Selecting from films with (11-20) faces that contain arsenic by surface energy

Among 11 films with (11-20) faces that contain arsenic, we look for a surface energy of 0.59 J/m², to within 0.01 J/m², running SevenNet-l3i5 in SevenNet 0.13.0 for one candidate after another.

Known values of the mean nearest-neighbour distance, from earlier calculations, for each candidate:

| candidate | crystal structure | film | mean nearest-neighbour distance (Å) |
|---|---|---|---|
| Al4GaAs5(11-20) | R3m | 6.1 Å | 2.4579 |
| ZnSiAsP(11-20) | R3m | 3.9 Å | 2.3239 |
| In3SbAsP(11-20) | P3m1 | 4.4 Å | 2.6439 |
| GaIn2SbAs2(11-20) | P3m1 | 8.8 Å | 2.5988 |
| BeGeAs2(11-20) | R3m | 7.6 Å | 2.2916 |
| InAs(11-20) | wurtzite | 4.4 Å | 2.6480 |
| AlInAsP(11-20) | R3m | 6.2 Å | 2.4470 |
| AlGaSbAs(11-20) | P3m1 | 4.2 Å | 2.4772 |
| CoNiAs2(11-20) | P-3m1 | 7.2 Å | 2.3422 |
| Al2GaAs2P(11-20) | P3m1 | 5.9 Å | 2.4040 |
| Al2AsP(11-20) | R3m | 4.0 Å | 2.3508 |

The choice is guided by earlier results for films with (11-20) faces that contain arsenic: where the mean nearest-neighbour distance is larger, the surface energy is mostly lower.

1. With ZnSiAsP(11-20) as the starting point, the result is 0.47 J/m².
2. Since the result falls short of the target, BeGeAs2(11-20) follows, with a smaller mean nearest-neighbour distance of 2.2916 Å, and yields 0.58 J/m².

The search ends here, after two runs: this crystal meets the target, 0.59 J/m².